For GaBAs2 (R3m), the biaxial strain in the (0001) plane is varied until the volume per atom comes to 18.93 Å³ within 0.04 Å³, with each run calculated by revPBE in GPAW. Runs are possible only at the following settings: -2.25, -1.5, -0.75 and 0 %.

The search begins at -2.25 %, which gives 18.44 Å³. Our value at this stage is too low, and stretching a crystal usually gives it more volume. The next setting is therefore -0.75 %, with a result of 18.91 Å³. That is close enough to 18.93 Å³, and the search stops after two runs.